Locating a crystal of a given minimum optical phonon frequency among crystals of two elements

The target is a minimum optical phonon frequency of 114.72 cm⁻¹, within 4.00 cm⁻¹, among 10 crystals of two elements. We evaluate the candidates singly with CHGNet 0.3.0 in the chgnet package.

The table below lists the volume per atom of every candidate from earlier calculations.

```json
[
  {"candidate": "Si3C", "structure": "R3m", "volume per atom (Å³)": 14.09},
  {"candidate": "V3Ir", "structure": "Pm-3n", "volume per atom (Å³)": 13.69},
  {"candidate": "NbRu3", "structure": "Cu3Au type", "volume per atom (Å³)": 15.01},
  {"candidate": "FeNi2", "structure": "I4/mmm", "volume per atom (Å³)": 10.86},
  {"candidate": "ZnS", "structure": "P6_3mc", "volume per atom (Å³)": 20.24},
  {"candidate": "Si5Ge", "structure": "P-3m1", "volume per atom (Å³)": 20.91},
  {"candidate": "Cu2O", "structure": "Pn-3m", "volume per atom (Å³)": 13.08},
  {"candidate": "Al4C3", "structure": "R-3m", "volume per atom (Å³)": 11.65},
  {"candidate": "CoNi", "structure": "P4/mmm", "volume per atom (Å³)": 10.79},
  {"candidate": "Ni3Se2", "structure": "R32", "volume per atom (Å³)": 15.21}
]
```

The search draws on earlier results for crystals of two elements, in which the minimum optical phonon frequency is mostly lower where the volume per atom is larger.

The search starts with Si5Ge and yields 41.47 cm⁻¹. Since the value lies below the target, we choose a smaller volume per atom and calculate Ni3Se2 (15.21 Å³), which gives 95.04 cm⁻¹. From a linear estimate, the target lies at a volume per atom of about 13.12 Å³. Among the candidates left, Cu2O is closest with 13.08 Å³, giving 45.20 cm⁻¹. Against expectation from the volume per atom, the value for Cu2O lies further from the target. We carry on with the search. Since the value lies below the target, we choose a smaller volume per atom and calculate FeNi2 (10.86 Å³), which gives 117.25 cm⁻¹. That matches the target of 114.72 cm⁻¹, and the search stops after four runs.